To find the biaxial strain in the (10-10) plane that gives Al2GaAsP2 (P3m1) a volume per atom of 22.2 Å³ (within 0.1 Å³), I ran VASP 6.6.1 with PBE at several settings. The calculations can only be done at -3, -1.5, 0, +1.5 and +3 %, so those are the values to pick from.

The first run, at 0 %, gave 21.7 Å³.

The value so far is too low. We know that stretching a crystal usually gives it more volume. So I tried +1.5 % next. It gives 22.2 Å³.

This lies within the tolerance of the target. The search took two runs.